The task is to find the pressure giving LaMgScO4 (I4mm) a lattice parameter c of 11.6746 Å, to within 0.0080 Å. Runs are done with PBEsol in VASP 6.6.1. At present, runs can be done only at 0, 2, 4 and 8 GPa.

Starting at 4 GPa gives 11.6274 Å. The value so far is too low. Since pressure usually shortens the lattice parameters, the next run used 0 GPa, which gave 11.7151 Å.

A straight line through the last two runs reaches the target at about 1.8 GPa. The nearest available setting, 2 GPa, gives 11.6699 Å. That lies within tolerance of the target of 11.6746 Å. The search ends after three runs.